Among 12 crystals of four elements, one with a band gap of 7.756 eV is sought. The tolerance is 0.200 eV. Calculations use LC-ωPBE in VASP 6.6.1 and cover one candidate per run. The calculations used structures relaxed earlier with HSE06.

The candidates and their known mean atomic masses are as follows.

| candidate | structure | mean atomic mass (u) |
|---|---|---|
| Zn4Si3GeO12 | R3 | 30.5 |
| Zn4SiGe3O12 | R3 | 35.0 |
| Cs2Rb2Br2O | I4/mmm | 87.5 |
| MgGa2SiAs4 | I-4 | 61.4 |
| Mg2Ge2Sb3As | C2 | 79.3 |
| CdAg2GeS4 | Pmn2_1 | 66.1 |
| MgGa2SiAs4 | I-42m | 61.4 |
| Ba2LaRuO6 | P-1 | 61.1 |
| MgGa2SiAs4 | Aem2 | 61.4 |
| Rb2Li2Br2O | I4/mmm | 51.5 |
| MgGa2SiAs4 | Ama2 | 61.4 |
| MgGeSbAs | P-4 | 73.4 |

The choice of candidates relies on earlier results for crystals of four elements. There, the band gap mostly falls as the mean atomic mass rises. Those with a higher mean atomic mass mostly have a smaller band gap.

CdAg2GeS4 is calculated first. It gives 6.813 eV.

The last result is too low. A crystal with a lower mean atomic mass is next. This is Ba2LaRuO6, with a mean atomic mass of 61.1 u. It gives 7.744 eV.

This is the crystal looked for. The search concludes.